For AlB2PN2 (I-4m2) we search for the biaxial strain in the (001) plane that gives an elastic constant C13 of 130 GPa within 1 GPa. Each run is a PBEsol calculation in Quantum ESPRESSO. The setup allows runs at -2.4, -1.2, 0, +1.2 and +2.4 % and at nothing in between.

We start at 0 % and get 137 GPa. That is too high, and a single run does not tell us which way to go, so we make a second run at -1.2 %. It gives 144 GPa. The linear estimate from the two latest results is about +1.2 %. At +1.2 %, the nearest available setting, the result is 130 GPa. The result lies within the tolerance, and we stop the search at this point.